PBEsol calculations in Quantum ESPRESSO are used to find the share of B replaced by Al at which the shear modulus of BP (zinc blende) equals 75 GPa to within 6 GPa. Runs are available at 0, 25, 50, 75 and 100 % and at no other settings.

We begin at 0 % and obtain 163 GPa. With the first run at a limit of the range and its value too high, the remaining choices all lie on one side. The run at 50 % yields 75 GPa. This is within the tolerance, so the search is complete.